Among 12 crystals of space group P3m1, a crystal with a maximum zone-centre phonon frequency without LO shift of 398.1 cm⁻¹ within 30.0 cm⁻¹ is sought. The maximum zone-centre phonon frequency without LO shift is calculated for one candidate at a time, with PET-OMat-S in UPET.

Values of volume per atom from earlier calculations are available for all candidates. They are given below.

| candidate | volume per atom (Å³) |
|---|---|
| Al2Ga3In3As8 | 25.88 |
| In2Co2Au | 17.33 |
| Ga2B2PN3 | 10.40 |
| TaNbMo | 17.37 |
| Al2GaAs2N | 19.33 |
| WMo3N4 | 10.14 |
| HfSi3C4 | 11.88 |
| MgZn3S4 | 20.91 |
| ZrNb2CN2 | 11.59 |
| Ta2CoCuSn2 | 17.09 |
| NbAl2Co8W | 12.04 |
| CoNiSn | 13.84 |

For crystals of space group P3m1, earlier results indicate that the maximum zone-centre phonon frequency without LO shift is mostly lower where the volume per atom is larger. Candidates are chosen accordingly.

A value of 1079.5 cm⁻¹ is calculated for the first candidate, Ga2B2PN3. With the result too high, MgZn3S4 is calculated next, as its volume per atom of 20.91 Å³ is larger. The value obtained is 379.7 cm⁻¹. This result is close enough to 398.1 cm⁻¹, and the crystal is taken as the one sought. In total, two runs were made.